Finding the pressure that gives ZnGeB4 (Pmmm) a chosen volume per atom

This section looks for the pressure that gives ZnGeB4 (Pmmm) a volume per atom of 9.374 Å³, allowing a tolerance of 0.030 Å³. The calculations were carried out with PET-OMat-S in UPET 0.3.1. The calculations were limited to the settings 0, 3, 6 and 9 GPa. Any answer therefore refers to one of these values rather than to a point in between.

The first run, at 0 GPa, gives 9.795 Å³. It is known that pressure lowers the volume per atom. As the result up to this point was too high, this pointed towards 6 GPa, which gave 9.370 Å³.

The result is within the tolerance of the target, so the search finished after two runs. An interpolation between the runs suggests that exactly 9.374 Å³ corresponds to about 5.94 GPa.